Among 13 crystals with the cubic perovskite structure, one with a transverse speed of sound of 1.59 km/s within 0.10 km/s is sought. Candidates are calculated one after another using MACE-MPA-0 in MACE. From earlier calculations, the candidates have the following values of volume per atom.

```
candidate  volume per atom (Å³)
SrTiO3                     12.3
CsHgCl3                    31.6
ScAlO3                      9.6
BaSiO3                     11.4
CsGaCl3                    28.6
ZrCdO3                     14.3
YAlO3                      10.2
NbPbO3                     14.0
AlGaO3                     10.2
LaAlO3                     11.1
MgTiO3                     11.4
CsCdCl3                    30.5
AlInO3                     10.4
```

Earlier calculations on crystals with the cubic perovskite structure indicate that volume per atom and transverse speed of sound mostly move in opposite directions: a larger volume per atom usually accompanies a lower transverse speed of sound. The candidates are chosen accordingly. The initial calculation, for YAlO3, yields 4.90 km/s. This is too high, so a crystal with a larger volume per atom is taken next: CsHgCl3, whose volume per atom is 31.6 Å³. It gives 1.56 km/s. This crystal is therefore the one sought, and the search ends.